This section asks what pressure brings the density of LiNb2HO6 (R3) to 5.151 g/cm³. A tolerance of 0.009 g/cm³ applies, and the calculations use WC in SIESTA. Runs can be carried out at 0, 1.5, 3 and 6 GPa, and at no other setting.

A first run at 0 GPa gives 4.978 g/cm³. The value so far is too low. It is known that pressure raises the density. The next run therefore uses 3 GPa, which gives 5.071 g/cm³. Fitting a straight line through the last two runs suggests about 5.6 GPa. At 6 GPa, the nearest available setting, the value is 5.157 g/cm³. This lies within the tolerance of the target, and the search ends.